At which pressure does the lattice parameter a of BaClF (P4/nmm) reach 4.3083 Å, within 0.0060 Å? We answer this with r2SCAN+D4 calculations in VASP. Our setup supports runs at 0, 1.5, 3 and 4.5 GPa only.

At 4.5 GPa, the first calculation yields 4.2740 Å.

The value so far is too low. Since pressure usually shortens the lattice parameters, the search moves to 1.5 GPa, which gives 4.3446 Å.

A linear estimate from the last two runs puts the target near 3.0 GPa. We run at 3 GPa, the closest available setting, and obtain 4.3073 Å.

With the result inside the tolerance around the target of 4.3083 Å, the search finishes after three runs.